# The pressure at which LaAlO3 (cubic perovskite) attains a chosen mean nearest-neighbour distance

We next determine the pressure that gives LaAlO3 (cubic perovskite) a mean nearest-neighbour distance of 2.0383 Å, within 0.0020 Å, through a series of WC calculations in GPAW 26.7.0. Runs are available at 0, 3, 6, 9 and 12 GPa and at no other settings.

At 0 GPa, the starting point, the result is 2.0472 Å.

The value so far is too high. Since pressure usually brings the atoms closer together, the next run moved to 3 GPa, which gave 2.0377 Å.

This meets the target of 2.0383 Å within the tolerance, which concludes the search.